Which biaxial strain in the (001) plane gives Pt2Si (I4/mmm) a mean nearest-neighbour distance of 2.456 Å within 0.001 Å? Runs with PBEsol in Quantum ESPRESSO 7.5 answer this. Only the settings -1, -0.5, 0, +0.5 and +1 % are available for runs.

At +0.5 % the value is 2.463 Å. Current value: too high. Because stretching a crystal usually moves its atoms apart, the search moves to 0 % and obtains 2.460 Å. A straight line through the last two runs reaches the target at about -0.67 %. The nearest available setting, -0.5 %, gives 2.458 Å. The last two runs, joined by a straight line, put the target near -1.00 %. At -1 %, the closest setting available: 2.456 Å. The search is complete after four runs, as this result lies within tolerance.

Each run above, listed in sequence:

```
strain (%)  mean nearest-neighbour distance (Å)
0.5                                       2.463
0                                         2.460
-0.5                                      2.458
-1                                        2.456
```